Finding the isotropic strain at which W (bcc) reaches the wanted volume per atom

At which isotropic strain does the volume per atom of W (bcc) come to 15.78 Å³, within 0.01 Å³? We answer this with PBE calculations in the unnamed plane-wave code. Only the settings -2.19, -0.74, -0.7 and 0 % are available for runs.

The first result, at 0 %, is 16.14 Å³. The value so far is too high. Since a stretched lattice has more volume per atom, the next run used -0.7 %, which gave 15.80 Å³. A straight line through the last two runs reaches the target at about -0.741 %. The nearest available setting, -0.74 %, gives 15.78 Å³. The target, 15.78 Å³, is met within tolerance. Search complete.